### Screening crystals of three elements for a target maximum zone-centre phonon frequency without LO shift

This brief records a search among 11 crystals of three elements for a maximum zone-centre phonon frequency without LO shift of 404 cm⁻¹ (tolerance 10 cm⁻¹). Each candidate is calculated in turn with UPET at the PET-OMAD-S level.

Earlier calculations provide the volume per atom for every candidate, as given in the following table.

| candidate | volume per atom (Å³) |
|---|---|
| TaW3Si8 (C2/m) | 13.617 |
| MgCd2Te3 (I-4m2) | 33.942 |
| Cs2HfI6 (Fm-3m) | 42.247 |
| CaPbS2 (R-3m) | 24.230 |
| MgHgTe2 (I-42d) | 33.950 |
| LiPd2Bi (Heusler) | 16.771 |
| Sc2GaPt (Heusler) | 17.717 |
| AlIn7N8 (Pm) | 14.829 |
| HfTiN2 (R3m) | 13.079 |
| ZrAlCu2 (Heusler) | 14.678 |
| TaPtSi2 (P4/mmm) | 14.319 |

Among crystals of three elements, a larger volume per atom has in earlier results mostly gone together with a lower maximum zone-centre phonon frequency without LO shift. The search makes use of this tendency. For the first candidate, CaPbS2, the maximum zone-centre phonon frequency without LO shift comes out as 254 cm⁻¹. Since the value falls short of the target, the next candidate has a smaller volume per atom. This is TaPtSi2 (14.319 Å³), which yields 347 cm⁻¹. The value lies below the target. Moving to a smaller volume per atom, the next choice is HfTiN2 (volume per atom: 13.079 Å³), with the result 542 cm⁻¹. The value lies above the target. Moving to a larger volume per atom, the next choice is TaW3Si8 (volume per atom: 13.617 Å³), with the result 408 cm⁻¹. This crystal therefore meets the requirement, and the search concludes after four runs.